**Search over thickness of a film with (0001) faces for a chosen surface energy in Ru (hcp)**

For Ru (hcp), the thickness of a film with (0001) faces giving a surface energy of 2.924 J/m² within 0.002 J/m² is sought by calculation (PBEsol, Quantum ESPRESSO). Only the following settings are open for runs: 4.2, 6.4, 8.5 and 10.6 Å.

The first calculation, at 10.6 Å, yields 3.056 J/m².

The starting setting was the end of the available range, and its value was too high. The search can move in one direction only. Next: 8.5 Å, giving 3.045 J/m².

Right direction, too short a step. Run at 4.2 Å: 2.924 J/m².

That meets the target 2.924 J/m² within tolerance. Search stopped after three runs.

Each of the runs above appears in the following table, earliest first.

```
thickness (Å),surface energy (J/m²)
10.6,3.056
8.5,3.045
4.2,2.924
```